The biaxial strain in the (001) plane is sought at which the in-plane stress of ZrRu (CsCl type) reaches 9.68 GPa, within 1.00 GPa. This is answered by calculations with r2SCAN in the unnamed plane-wave code. Runs are possible only at -2.4, -1.2, +1.2 and +2.4 %.

A first run at +1.2 % gives 4.77 GPa.
The present value is too low. The side to search is set by a known relation: more stretching needs more tensile stress. Accordingly +2.4 % is used. It yields 9.25 GPa.
This is within the tolerance, and the search ends.